**The biaxial strain in the (0001) plane that brings Mg2ZnO3 (P-6m2) to a chosen in-plane stress**

At what biaxial strain in the (0001) plane does the in-plane stress of Mg2ZnO3 (P-6m2) reach 1.33 GPa, within 0.30 GPa? Calculations with rigid-ion Morse in LAMMPS answer the question. Runs were possible at a fixed set of values, namely -1, -0.5, +0.5 and +1 %.

A first run at -0.5 % returns -1.42 GPa.

A known effect guides the next step: more stretching needs more tensile stress. The value so far is too low. So the search moves to +0.5 %. That run gives 1.31 GPa.

That counts as a match for 1.33 GPa. The search stops after two runs.